My question here is simple: what biaxial strain in the (010) plane brings the in-plane stress of GaInSbAs (Pmm2) to 1.30 GPa, give or take 0.20 GPa? To find out, I ran r2SCAN calculations in GPAW. Only the following settings could be computed: -1.5, -0.75, +0.75 and +1.5 %.

My first run, at −0.75 %, gives −0.87 GPa. So far the value was too low. It is well established that more stretching needs more tensile stress, so the next setting to try was +1.5 %, and it gave 1.65 GPa. Since −0.75 % and +1.5 % bracket the target, the next run is at +0.75 %, in between. It gives 0.84 GPa. Here the search comes up empty. The results for +0.75 % and +1.5 %, two neighbouring settings, lie on either side of the target of 1.30 GPa, but both fall outside the tolerance. +1.5 % is the closer, giving 1.65 GPa, and a straight line between the two reaches the target near +1.18 %.